The aim is to identify the biaxial strain in the (001) plane for which Al3NiAg2 (P4/mmm) exhibits a strain normal to the plane of 1.2 % within 0.3 %. The calculations employ PET-OMat-S as implemented in UPET 0.3.1. Calculations could be carried out only at -1.5, -0.75, +0.75 and +1.5 %.

An initial calculation at +1.5 % yields -2.6 %. The value obtained so far is too low. Since a crystal that is stretched in a plane usually gets thinner across it, the next run used -0.75 %, which gave 1.4 %. The value thus meets the target of 1.2 % within the stated tolerance, and the search ends here after two runs. An interpolation between the calculated points places exactly 1.2 % at about -0.638 %.